At what strain along [0001] under uniaxial stress does the minimum direct gap of MgZn3Se2S2 (P3m1) come to 1.56 eV, within 0.01 eV? Calculations with PBE in the unnamed code answer this. The computed data cover only the settings -2.25, -1.5, -0.75 and 0 %.

A first calculation at 0 % yields 1.45 eV. With the first run at the end of the range already too low, the remaining candidates lie on one side. Of these, -1.5 % comes next and gives 1.53 eV.

A linear estimate places the target at about -2.06 %. The run at the nearest setting, -2.25 %, yields 1.56 eV. This is within the tolerance of the target, and the search ends.